### A prescribed density for TiTa8AlC6 (P-6m2) and the biaxial strain in the (0001) plane required to reach it

It is asked at which biaxial strain in the (0001) plane the density of TiTa8AlC6 (P-6m2) reaches 12.89 g/cm³, within 0.03 g/cm³. The question is answered by calculations with MACE-MPA-0 in MACE. The settings open to calculation are restricted to -1.2, 0, +1.2 and +2.4 %.

The starting point is -1.2 %, for which 13.05 g/cm³ is found.

Because the current result is too high and stretching a crystal usually lowers its density, the search proceeds to +1.2 %. The value found there is 12.70 g/cm³.

If the last two runs are joined by a straight line, the target is reached at about -0.1 %. The nearest setting that can be used is 0 %, where the value is 12.87 g/cm³.

The tolerance is thereby met, and no further runs are needed.

A summary of every run described so far is provided below, with the runs listed in the order in which they were made.

```
strain (%)  density (g/cm³)
-1.2                  13.05
1.2                   12.70
0                     12.87
```